Using PBEsol in VASP 6.6.1, we vary the share of Pb replaced by Ge for MgHgPb2As4 (I-4) until its density comes to 6.1 g/cm³, within 0.1 g/cm³. The set of possible settings is limited to 0, 25, 50, 75 and 100 %.

We start at 75 % and obtain 5.9 g/cm³. The value is below the target. Since one run gives no direction, we try 25 % next, which gives 6.4 g/cm³. A straight line through the two latest results hits the target at about 55 %. The closest setting is 50 %, with a result of 6.2 g/cm³. This meets the target of 6.1 g/cm³ within the tolerance, so no further runs are needed. In total the search took three runs.

Here is the full list of runs, kept in the order in which they were made.

```
share replaced (%)  density (g/cm³)
75                              5.9
25                              6.4
50                              6.2
```